We look for the pressure that brings the mean nearest-neighbour distance of Si5Sn2C (Cmm2) to 2.1637 Å (tolerance 0.0020 Å), using LDA in VASP. Runs are possible only at 0, 1, 2, 3 and 4 GPa.

The first try uses 0 GPa and yields 2.1891 Å. Because pressure usually brings the atoms closer together, a value that is too high calls for a step toward 2 GPa. That run yields 2.1723 Å.

A straight line through the last two results puts the target at roughly 3.0 GPa. At 3 GPa, the nearest setting available, the value is 2.1641 Å. This lies within the tolerance, so the search ends after three runs.

Here are the runs, listed in the order in which they were carried out.

| pressure (GPa) | mean nearest-neighbour distance (Å) |
|---|---|
| 0 | 2.1891 |
| 2 | 2.1723 |
| 3 | 2.1641 |